## Finding the share of Pt replaced by Pd that gives CrPt3 (Cu3Au type) a target density

We search for the share of Pt replaced by Pd that sets the density of CrPt3 (Cu3Au type) to 19.055 g/cm³ within 0.400 g/cm³. Each run uses LDA in the unnamed plane-wave code. Calculations are available only at 0, 33.3, 50, 83.3 and 100 %.

At 33.3 %, the first calculation yields 16.360 g/cm³. The first value is too low. To learn which way to move, we run at 83.3 %. This gives 12.587 g/cm³.

The last step went the wrong way. We move to the other side, to 0 %. It gives 18.787 g/cm³. The search is complete after three runs, as this result lies within the tolerance.